Among 13 crystals of space group P-3m1, the aim is to find one with a density of 7.115 g/cm³, within 0.100 g/cm³. The density is calculated with PBE in CP2K, one candidate at a time.

The candidates and their known mean atomic masses are listed below.

```
candidate  mean atomic mass (u)
ScAl2FeO6                    25
TiNbAlC                      45
Nb2BiSbS4                    81
AgPtSn2                     135
Nb4CS2N                      58
MgCd2O3                      50
Na2PtC2                      53
Ti4Mo2BN                     51
Ge3SnSb4                    103
In2O3                        56
Mg4ZnCdO6                    31
Cd2PbSe3                    111
Zr4Al2CN                     56
```

Among crystals of space group P-3m1, the mean atomic mass and the density mostly rise together, according to earlier results. The search uses this relation. TiNbAlC is calculated first. The result is 5.204 g/cm³. The target lies above this value. The next crystal should have a higher mean atomic mass, and Nb2BiSbS4, at 81 u, is chosen. Its result is 6.101 g/cm³. Drawing a straight line through the two latest results gives a mean atomic mass of roughly 122 u. Among those left, Cd2PbSe3 lies nearest, at 111 u. It yields 7.173 g/cm³. This crystal is therefore the one sought, and the search ends.